Finding the pressure at which TaVS5 (I4mm) reaches a target lattice parameter a

In this exercise, we look for the pressure at which TaVS5 (I4mm) has a lattice parameter a of 6.3125 Å, to within 0.0007 Å. The calculations use PBE in CP2K 2026.2. The available runs cover 0, 1, 2 and 3 GPa, and no other settings.

The first run, at 0 GPa, gives 6.3314 Å. The current value is too high. We know that pressure usually shortens the lattice parameters. That points to 2 GPa as the next setting, and it gives 6.3129 Å. The result is within the tolerance, and the search is finished after two runs.